Using UPET with PET-OMat-S+D3(BJ), several runs were made to find the biaxial strain in the (001) plane at which SiGe2SnO8 (Pm) has an in-plane stress of 3.9 GPa, allowing a difference of 0.4 GPa. No settings other than -1, -0.5, +0.5 and +1 % can be used in the calculations.

The first run, at −1 %, gives −3.5 GPa.

The current result is too low. From physics it is known that more stretching needs more tensile stress. Following this, the next run used +0.5 % and gave 1.9 GPa.

The last two results suggest, using a straight line, that the target lies at about +1.06 %. The run at +1 %, the nearest available setting, gives 3.6 GPa.

With this value inside the tolerance, the search is finished.